### Finding the biaxial strain in the (100) plane that gives Mg2CdO3 (C2/m) a chosen volume per atom

At which biaxial strain in the (100) plane does the volume per atom of Mg2CdO3 (C2/m) come to 10.766 Å³? The tolerance is 0.020 Å³. To answer this, I ran PBEsol calculations in VASP. We were limited to runs at -1.5, -0.75, 0, +0.75 and +1.5 %.

At 0 %, the first run gives 10.663 Å³. So far the result is too low. Since stretching a crystal usually gives it more volume, the next setting should be +1.5 %. The run with +1.5 % gives 10.852 Å³.

Following a straight line through the last two points, the target lies near +0.82 %. The next run is therefore at +0.75 %. It gives 10.757 Å³. This result is within the tolerance of the target. The search ends here.

The following table gives each run in the order of calculation.

```
strain (%)  volume per atom (Å³)
0                         10.663
1.5                       10.852
0.75                      10.757
```